Calculations with PBE+D3(BJ) in VASP are used to determine the biaxial strain in its plane at which the film height of GeSnSe2S2 (single layer) equals 3.204 Å, within 0.006 Å. Runs can be performed at -2.4, -1.2, 0, +1.2 and +2.4 %, and at no other setting.

At 0 %, the first run yields 3.218 Å.

The result exceeds the target. To establish the direction, a second run is made at -1.2 %. It gives 3.248 Å.

The last step went in the wrong direction, so the next run is at +1.2 %, on the other side. It gives 3.189 Å.

The target of 3.204 Å falls between the results for 0 % and +1.2 %, which are neighbouring settings. Both results miss it by more than the tolerance. The nearest is 0 %, which gives 3.218 Å. On a straight line between the two, the target corresponds to roughly +0.6 %.